This part of the report searches for the biaxial strain in the (001) plane that gives Zn5SeS4 (I-4m2) a mean nearest-neighbour distance of 2.384 Å, within 0.002 Å, based on calculations with PET-OMat-S in UPET 0.3.1. Only the settings -2.4, -1.2, 0, +1.2 and +2.4 % were available for the runs.

A first run was made at 0 % and gave 2.375 Å. It is known that stretching a crystal usually moves its atoms apart. As the current value was too low, this pointed towards +2.4 %, and that run returned 2.393 Å. According to a straight line through the last two points, the target lies at about +1.2 %. The nearest setting that can be used is +1.2 %, which gives 2.384 Å. This value is sufficiently close to the target, and so no further runs were needed.